The aim is to find, among 12 crystals of space group P6_3mc that contain carbon, one whose bulk modulus comes to 135.2 GPa, within 7.0 GPa. I ran PET-OMat-S in UPET 0.3.1 for one candidate at a time.

Each candidate's formation energy is known from earlier calculations and is given in the following table.

| candidate | formation energy (eV/atom) |
|---|---|
| MoSiC2 | 0.2611 |
| TaNbCN | -0.8210 |
| TaSiC2 | 0.0754 |
| TaC | -0.1028 |
| GeSn3C2 | 0.7201 |
| TiRuWC | -0.3491 |
| VInC2 | 0.6397 |
| MoGe2C3 | 0.5318 |
| Zr3SiC4 | -0.3155 |
| GeSn2C | 0.6397 |
| ZrTiC2 | -0.3577 |
| TaCrAlC | -0.3246 |

I chose candidates using a trend from earlier results for crystals of space group P6_3mc that contain carbon. Within this group, a higher formation energy is mostly accompanied by a lower bulk modulus.

1. The first candidate was MoGe2C3. Its bulk modulus came out as 174.4 GPa.
2. The value lies above the target, so I went on to GeSn3C2, whose formation energy is higher (0.7201 eV/atom). It gave 74.1 GPa.
3. The value lies below the target, so I went on to VInC2, whose formation energy is lower (0.6397 eV/atom). It gave 132.1 GPa.

This crystal is the one I was looking for, so the search ends here.